Using WC in FLEUR MaX-R8.1, we look for the biaxial strain in the (0001) plane that brings the minimum direct gap of YSc2In3N6 (P3m1) to 1.498 eV, within 0.006 eV. Note the two steps: the structures were relaxed with PBEsol, and the properties were calculated afterwards with a different method. Keep in mind that the settings are fixed in advance. Only -1, 0, +1 and +2 % can be used.

As a starting point, we take 0 %. The result is 1.540 eV. This is too high, and a single run does not show which way to go. So a second run is made at +1 %. It gives 1.498 eV. With this result close enough to 1.498 eV, the search ends after two runs.